## Search of crystals of space group P3m1 that contain chlorine for a crystal of given effective electron mass

I search 9 crystals of space group P3m1 that contain chlorine for an effective electron mass of 0.190 mₑ ± 0.008 mₑ, calculating one candidate after another with PBE in CP2K 2026.2. Known minimum direct gaps from earlier calculations, one per candidate:

```
candidate,minimum direct gap (eV)
CsAu3AsCl,0.77
CsAu3PCl,0.71
Na2AuBr2Cl,1.17
Na2LiBr2Cl,4.23
Sr2SbCl,1.32
Na2InBr2Cl,2.98
CsAu3SbCl,0.89
In2Ag4BrCl5,1.44
Na2CuBr2Cl,1.09
```

For crystals of space group P3m1 that contain chlorine, earlier results show minimum direct gap and effective electron mass mostly rising together: a larger minimum direct gap usually means a larger effective electron mass. I pick candidates accordingly. First, Na2InBr2Cl: 0.823 mₑ. Too high. I pick CsAu3PCl, with a smaller minimum direct gap of 0.71 eV, and get 0.158 mₑ. The linear estimate from the last two runs is a minimum direct gap near 0.82 eV. The closest remaining candidate is CsAu3AsCl, at 0.77 eV. It gives 0.190 mₑ. CsAu3AsCl gives 0.190 mₑ, close enough to 0.190 mₑ. That took three runs in all.